**Search over biaxial strain in the (0001) plane for a target mean nearest-neighbour distance in NbWS4 (P-6m2)**

The question addressed here is what biaxial strain in the (0001) plane gives NbWS4 (P-6m2) a mean nearest-neighbour distance of 2.4570 Å, within 0.0010 Å. It is answered by a sequence of rev-vdW-DF2 calculations in VASP 6.6.1. Calculations are available only at the following settings: -1.6, -0.8, 0, +0.8 and +1.6 %.

Starting at 0 %, the value obtained is 2.4452 Å. So far the result is too low. It is known that stretching a crystal usually moves its atoms apart. The search therefore moves to +1.6 %, which yields 2.4571 Å. The result is within the tolerance, so no further run is needed. In total, two runs were made.